This entry records a search among 11 crystals of space group P6_3mc for a density of 5.75 g/cm³, within 0.07 g/cm³. I run PBE+D3 in SIESTA 5.4.2 for one candidate at a time.

I already have the mean atomic mass for all candidates, as follows.

| candidate | mean atomic mass (u) |
|---|---|
| Ga2SeS | 62.62 |
| GaS | 50.89 |
| ZnS | 48.72 |
| GaTe | 98.66 |
| Mg2HgS3 | 57.56 |
| GaSe | 74.35 |
| MgS | 28.18 |
| Cd2HgS3 | 86.93 |
| In3As2P | 87.55 |
| Zn2HgS3 | 71.25 |
| LiZnSb | 64.69 |

Earlier results for crystals of space group P6_3mc show that those with a higher mean atomic mass mostly have a higher density. I use this to guide the choice.

1. Starting with ZnS, I obtain a density of 4.07 g/cm³.
2. Too low, so I move to a higher mean atomic mass and pick Cd2HgS3 (86.93 u). The result is 5.79 g/cm³.

I stopped here, since this crystal fits the target of 5.75 g/cm³.